The biaxial strain in the (111) plane that gives V3Si (Pm-3n) a chosen volume per atom

For V3Si (Pm-3n), the aim is to locate the biaxial strain in the (111) plane at which the volume per atom equals 12.68 Å³ within 0.02 Å³. The runs below were done with PET-OMat-S in UPET. Calculations for this entry are available only at -3, -2, -1 and 0 %.

Starting at 0 %, the calculation gives 12.99 Å³. So far the result is too high. It is known that stretching a crystal usually gives it more volume, so -1 % is the natural next step, and it gives 12.84 Å³.

A linear estimate from the last two results puts the target near -2.1 %, so the next run is at -2 %, the closest setting available, and gives 12.68 Å³. The value is close enough to the target of 12.68 Å³, which ends the search after three runs.